Picking a crystal from crystals of four elements by its formation energy

Target: a formation energy of -1.5969 eV/atom, with a tolerance of 0.0900 eV/atom. Candidates: 9 crystals of four elements. Each is calculated in turn with PBE in VASP 6.6.1. For each candidate, the mean atomic mass is known in advance:

\begin{tabular}{lrr}
\hline
candidate & structure & mean atomic mass (u) \\
\hline
Ba2TaRuO6 & P4/mmm & 65.27 \\
Zr2TiVSi4 & Pmm2 & 49.20 \\
La2MnZn4Pb & Cmcm & 100.18 \\
Mg2CoGeO4 & R3m & 30.52 \\
MnCrAlSb & P2\_1 & 63.92 \\
Sc3V3Tl2C2 & P-4m2 & 72.05 \\
MgHg5Se3S3 & P3m1 & 113.36 \\
MnCoNi3Pt3 & P-4m2 & 109.40 \\
Cs3ScV2O8 & P-3m1 & 48.11 \\
\hline
\end{tabular}

We choose candidates with one rule in mind: in earlier results for crystals of four elements, those with a higher mean atomic mass mostly had a higher formation energy. Candidate one: MnCoNi3Pt3. Result: -0.1707 eV/atom. The last value is too high. A lower mean atomic mass points to Sc3V3Tl2C2, at 72.05 u, which gives -0.2764 eV/atom. The value is above the target. A lower mean atomic mass is therefore sought, and Mg2CoGeO4 (30.52 u) is calculated next, giving -1.6338 eV/atom. This is the crystal we were looking for, so the search ends here.